We want the biaxial strain in the (0001) plane at which the mean nearest-neighbour distance of MoN (P6_3mc) comes to 2.151 Å, give or take 0.001 Å, and we are finding it with r2SCAN in VASP 6.6.1. For now, the set of settings we can run is limited to -0.8, 0, +0.8 and +1.6 %.

Starting from 0 %, we get 2.143 Å. So far the result is too low. Since stretching a crystal usually moves its atoms apart, we moved to +1.6 % next, and that gave 2.150 Å. That result falls inside the tolerance, which completes the search.